Which pressure gives Ca3WO6 (R-3) a lattice parameter c of 10.52 Å, within 0.03 Å? This is determined with SevenNet-l3i5 in SevenNet. The settings open to calculation are 0, 4, 8 and 16 GPa, and no others.

At 0 GPa the result is 11.12 Å. So far the result is too high, and because pressure usually shortens the lattice parameters, the search moves to 4 GPa: 10.95 Å. Taking the last two runs as a straight line, the target falls at about 14.1 GPa. The closest setting available, 16 GPa, yields 10.54 Å. This is within the tolerance. The search is complete after three runs.